This search sought the biaxial strain in the (0001) plane giving Al3Pt2 (P-3m1) a strain normal to the plane of -1.3 %, within 0.2 %. All runs used PW91 with GPAW. Runs were possible only at -3, -1.5, +1.5 and +3 %.

At -3 %, the first run gave 2.7 %. It is known that a crystal that is stretched in a plane usually gets thinner across it. Because the current value was too high, -1.5 % was chosen next. It gave 1.3 %. A straight line through the last two runs reached the target at about +1.3 %. The nearest available setting, +1.5 %, gave -1.0 %. The value approached the target without reaching it, so +3 % was tried next. It returned -1.8 %. Results for the neighbouring settings +1.5 % and +3 % fell on either side of -1.3 %, both outside the tolerance, so no setting was found. Interpolating linearly gave about +2.1 %. The closest run was +1.5 %, with -1.0 %.